We want to find the biaxial strain in the (100) plane at which the volume per atom of NiPtSi2 (Pmn2_1) comes to 13.71 Å³, to within 0.02 Å³, using PBE calculations in VASP. The calculations can be done at -1.6, -0.8, 0, +0.8 and +1.6 % and at no other settings.

Our first calculation was done at −0.8 %. It gives 13.80 Å³.

Our current value was too high. Physics helps here: stretching a crystal usually gives it more volume. That fixes the side of the next setting, −1.6 %, and the run there gave 13.71 Å³. The target is met at −1.6 % with 13.71 Å³. In total the search needed two runs.